In this part we want to find the biaxial strain in the (001) plane at which the volume per atom of CoNi3Si8 (Pmmm) reaches 13.53 Å³, within 0.03 Å³. To answer this we ran calculations with PBE in the unnamed code. The calculations could be done at -2, -1, 0, +1 and +2 % only.

We started at 0 % and got 13.20 Å³. Since stretching a crystal usually gives it more volume and our value was too low, it made sense to try +2 % next. That run gave 13.53 Å³. That lies within the tolerance of the target, so no more runs are needed.